Calculations with PBE in the unnamed plane-wave code are used to find the biaxial strain in the (010) plane for which Cu3PtSn4 (P2/m) attains a density of 9.028 g/cm³, to within 0.020 g/cm³. The settings considered here are restricted to -2, -1, 0, +1 and +2 %.

An initial run is made at -1 % and results in 9.097 g/cm³.

It is known that stretching a crystal usually lowers its density. With the current value too high, the calculation was therefore repeated at +1 %, which yielded 8.957 g/cm³.

From a straight line through the two most recent results, the target is expected at about 0.0 %. The run is made at 0 %, the nearest available setting, and gives 9.025 g/cm³.

The required setting is 0 %, for which 9.025 g/cm³ is found.